### Which biaxial strain in the (11-20) plane gives SiC (P6_3mc) the minimum direct gap we want?

For SiC (P6_3mc), which biaxial strain in the (11-20) plane gives a minimum direct gap of 3.48 eV, within 0.01 eV? I find out by running r2SCAN calculations in the unnamed plane-wave code. You can choose among 0, +1, +2 and +3 %, since these are the settings at which runs can be done.

The first calculation is at 0 %. It gives 3.54 eV. Because the first setting was already the last one available in its direction, a value that is too high leaves me with one side to search. I pick +2 % and obtain 3.42 eV.

By a straight line through the two most recent points, the target lies at about +1.0 %. At +1 %, the closest setting I can use, I get 3.48 eV. The result lies within the tolerance, so I am done after three runs.